# Screening crystals of the Cu3Au type for a given minimum optical phonon frequency

Candidates: 12 crystals of the Cu3Au type. Wanted: a minimum optical phonon frequency of 119.7 cm⁻¹, allowing 4.0 cm⁻¹. Each is calculated in turn with PBEsol in Quantum ESPRESSO 7.5.

Earlier calculations already give the volume per atom of every candidate. Listed below.

<table>
<tr><th>candidate</th><th>volume per atom (Å³)</th></tr>
<tr><td>NbRu3</td><td>14.257</td></tr>
<tr><td>Pd3Pb</td><td>16.435</td></tr>
<tr><td>NbCu3</td><td>13.351</td></tr>
<tr><td>HfZn3</td><td>15.635</td></tr>
<tr><td>Ni3Pb</td><td>13.127</td></tr>
<tr><td>AuPt3</td><td>15.443</td></tr>
<tr><td>GaNi3</td><td>10.977</td></tr>
<tr><td>TiRh3</td><td>13.731</td></tr>
<tr><td>Ni3Ge</td><td>10.931</td></tr>
<tr><td>ScPd3</td><td>15.339</td></tr>
<tr><td>Pt3Pb</td><td>16.756</td></tr>
<tr><td>TiCo3</td><td>11.199</td></tr>
</table>

In earlier results for crystals of the Cu3Au type, a lower minimum optical phonon frequency was mostly found together with a larger volume per atom. This steers the choice.

First candidate: Pd3Pb, minimum optical phonon frequency 97.0 cm⁻¹. Too low, so next a crystal with a smaller volume per atom: ScPd3 (volume per atom 15.339 Å³), which gives 141.0 cm⁻¹. The last two results, joined by a straight line, meet the target at a volume per atom of about 15.870 Å³. Of the remaining crystals, HfZn3 (15.635 Å³) is closest. It gives 112.2 cm⁻¹. Going to a smaller volume per atom because the value is too low: AuPt3, volume per atom 15.443 Å³, result 117.0 cm⁻¹. This crystal meets the target of 119.7 cm⁻¹. Search ended after four runs.